Here we search for the thickness of a film with (010) faces at which the minimum direct gap of ZnCd3Se2S2 (Cm) equals 2.59 eV to within 0.04 eV, using LDA in SIESTA. For the structures, we relied on a prior relaxation with PBEsol. The workflow supports runs at 4.1, 6.2, 8.3 and 10.3 Å and at no other settings.

The first run, at 6.2 Å, gives 2.13 eV. The result is too low, and with just one run the direction is unclear. We therefore try 8.3 Å, which gives 1.94 eV. We moved away from the target with that step, so we turn around and try 4.1 Å. The result there is 2.59 eV. We have our answer: 4.1 Å, with a result of 2.59 eV. That took three runs.